Worked exercise: using PBEsol in the unnamed plane-wave code, determine the share of Cu replaced by Al for which the lattice parameter a of Ni2Cu2N (P4/mmm) equals 3.8006 Å to within 0.0010 Å. The settings at which a run can be made are 0, 8.33, 12.5 and 25 %, and none besides.

Starting at 8.33 %, the result is 3.7822 Å. We are below the target, but with only one point we cannot say which way to move. A run at 25 % gives 3.8000 Å. That result is close enough to the target of 3.8006 Å, and the search ends after two runs.